### Finding a chosen band gap among crystals of three elements

Which of 13 crystals of three elements has a band gap of 1.69 eV, within 0.20 eV? The band gap is calculated for one candidate at a time. The calculations use G0W0@PBE in VASP. These calculations used fixed structures. They had been relaxed earlier with PBEsol.

For each candidate, the mean atomic mass is known in advance. It is shown below.

| candidate | structure | mean atomic mass (u) |
|---|---|---|
| SrTiN2 | P4/nmm | 40.88 |
| NaRhO2 | R-3m | 39.47 |
| SiGeO4 | C222_1 | 27.45 |
| Pb3SeS2 | P-3m1 | 127.45 |
| AlGa3P4 | Amm2 | 45.01 |
| Ag2CO3 | P2_1/m | 45.96 |
| HfNiPb | half-Heusler | 148.13 |
| Al2AsP | P3m1 | 39.96 |
| AlB2As3 | I-4m2 | 45.56 |
| YAlO3 | R-3 | 32.78 |
| Mg4ZrN4 | P-43m | 27.16 |
| Hf2TiO6 | I4/mmm | 55.65 |
| Y3InN4 | Pmmm | 54.70 |

Among crystals of three elements, a higher mean atomic mass mostly goes with a smaller band gap. Earlier results show this. We use it to pick the next candidate. Start with NaRhO2. The calculation gives 2.50 eV. Too high. The next candidate needs a higher mean atomic mass. That is Y3InN4, at 54.70 u. Its result is 1.33 eV. Use a straight line through the two latest results. It suggests a mean atomic mass of about 50.01 u. The nearest candidate left is Ag2CO3, at 45.96 u. It gives 1.79 eV. That is close enough to 1.69 eV. So this crystal is the answer. It took three runs.